Selecting a crystal from crystals that contain tungsten by its mean nearest-neighbour distance

This search looks among 12 crystals that contain tungsten for one whose mean nearest-neighbour distance equals 2.760 Å, within 0.030 Å. Candidates are calculated one after the other with r2SCAN in VASP.

The following table gives the mean atomic mass of every candidate, which is known in advance.

```
candidate	structure	mean atomic mass (u)
ZrWMoN3	Cmc2_1	68.84
SrWO4	I4_1/a	55.91
IrWO4	Cmmm	73.34
HfVW2Si4	Pmm2	88.68
TiWSi2O8	Imm2	34.66
Sr2WO4	I4/mmm	60.44
NbW3	R-3m	161.11
KCaNbWO6	F-43m	45.19
TiTaWN3	Pm	75.78
MgCdW2O8	P2	52.70
Hf3WO8	P2/m	70.61
NiW4	Fmmm	158.81
```

Earlier results for crystals that contain tungsten show that those with a higher mean atomic mass mostly have a larger mean nearest-neighbour distance. The next candidate is chosen with this in mind.

1. The first candidate is Hf3WO8, with a calculated mean nearest-neighbour distance of 2.050 Å.
2. To bring the value up, the next candidate should have a higher mean atomic mass. The choice is NbW3, at 161.11 u, which gives 2.764 Å.

That meets the target of 2.760 Å within the tolerance, and the search stops after two runs.